**SiGe6Sn3 (R3m): finding the biaxial strain in the (0001) plane that gives a chosen strain normal to the plane**

Which biaxial strain in the (0001) plane brings the strain normal to the plane of SiGe6Sn3 (R3m) to -0.731 %, within 0.080 %? Calculations with MACE-MPA-0, carried out in MACE 0.3.16, settle this. The settings open to calculation are -1, -0.5, +0.5 and +1 %.

Starting at +0.5 %, we obtain -0.373 %.

The current value is too high. Since a crystal that is stretched in a plane usually gets thinner across it, the setting should move accordingly. The next run uses +1 %. Its value is -0.731 %.

The target is reached at +1 %, where the value is -0.731 %. This took two runs.